This search goes through 16 crystals that contain aluminium for a band gap of 5.37 eV, within 0.20 eV. LAK calculations in VASP treat one candidate at a time. Atomic positions and cells were first relaxed with PBEsol. The mean atomic mass of each candidate is already known:

```
candidate       structure  mean atomic mass (u)
SrHfAl2O6          P4/mmm                 41.61
AlW                  Cmcm                105.41
TaAlO4             Cmc2_1                 45.32
Al3As2N              Imm2                 40.80
Sc3AlN4             Pm-3m                 27.23
LaAl2BiO6           I-42m                 49.78
Al3Ga2SbAs4           R3m                 64.18
Zn3AlGa2In3O12         Cm                 42.81
Al3CoCu2             Fmm2                 44.50
Al2CoCu2              R3m                 48.00
AlGaInSb3            Imm2                 96.13
Sc3AlN4            I4/mmm                 27.23
ScAlMgO4              R3m                 22.89
ScAl3O6                R3                 22.19
Al2InF9            P4/mmm                 28.31
Sr4Li4Al3Sn          P3m1                 48.16
```

Among crystals that contain aluminium, a higher mean atomic mass has mostly gone with a smaller band gap in earlier results. The choice follows this trend.

For TaAlO4, the first candidate, the band gap comes out as 3.88 eV.

That is too low, so the next candidate has a lower mean atomic mass: Al2InF9, at 28.31 u. It gives 5.53 eV.

This is the crystal that was looked for, so the search ends.